This search looks for the biaxial strain in the (001) plane that brings the Fermi velocity of Fe (bcc) to 3.82 ×10⁵ m/s, to within 0.02 ×10⁵ m/s, using PBE in FLEUR MaX-R8.1. Because runs can only be performed at 0, +1, +2 and +3 %, the question comes down to choosing among these settings.

The search begins at +1 %, where the result is 3.92 ×10⁵ m/s. Too high, then. With just one result there is no telling which way to turn, so the search tries 0 % next and obtains 3.99 ×10⁵ m/s. A linear estimate from the last two runs points to roughly +2.4 %, so the next run uses the nearest available setting, +2 %, and yields 3.82 ×10⁵ m/s. With that, the target of 3.82 ×10⁵ m/s is met within the tolerance, and three runs turned out to be enough.